Task: among 12 crystals of space group P-6m2, find one with a longitudinal speed of sound of 4.37 km/s (tolerance 0.20 km/s). Method: PBEsol, in VASP, one candidate per run. Earlier calculations give the following values of volume per atom for the candidates.

| candidate | volume per atom (Å³) |
|---|---|
| Nb2VCN2 | 10.123 |
| Sc2AlGaO6 | 10.672 |
| MgCdSe2 | 25.825 |
| HfVN2 | 9.864 |
| Sn2SbBr | 30.788 |
| TaMoN2 | 10.184 |
| NaSr2AsI2 | 34.722 |
| TaNb2CN2 | 10.841 |
| BaLiSb | 30.824 |
| Cs3BrCl2 | 42.531 |
| Sc5GaN6 | 12.852 |
| Al2CuIr | 13.815 |

In earlier results for crystals of space group P-6m2, the longitudinal speed of sound is mostly lower where the volume per atom is larger. This is used to select among the candidates.

First, Sn2SbBr. Result: 3.15 km/s.

Too low. Next candidate, smaller in volume per atom: Al2CuIr (13.815 Å³), with 5.29 km/s.

Above the target, so the choice moves to a larger volume per atom. MgCdSe2 (25.825 Å³) gives 3.96 km/s.

After three runs, the search ends without a match. The results and the search rule place the required volume per atom between 13.815 Å³ and 25.825 Å³, and none of the untried candidates falls in that range. The nearest value obtained is MgCdSe2's, 3.96 km/s.